Which of 8 crystals that contain tantalum has a formation energy of -0.6688 eV/atom, within 0.0200 eV/atom? The candidates are calculated one by one with optB86b-vdW in VASP.

The volume per atom of each candidate is known from earlier calculations and is listed below.

| candidate | volume per atom (Å³) |
|---|---|
| Ta3Au (Pm-3n) | 17.655 |
| TiTaC2 (P4/mmm) | 10.649 |
| TiTaNbAl5 (P4/mmm) | 16.205 |
| TaMoC2 (P4/mmm) | 10.745 |
| TaAlFe2 (Heusler) | 12.685 |
| TaNbMo6 (P4/mmm) | 16.073 |
| TaNb2C3 (P-3m1) | 11.167 |
| Ta2VSi6 (Fmmm) | 14.140 |

Earlier results for crystals that contain tantalum show that those with a larger volume per atom mostly have a higher formation energy. This guides the choice of candidates.

The search begins with TaAlFe2, which gives -0.5021 eV/atom. As the value exceeds the target, the next candidate is chosen with a smaller volume per atom. This is TaNb2C3 (11.167 Å³), which yields -0.6764 eV/atom. This crystal is therefore the one sought, and the search ends.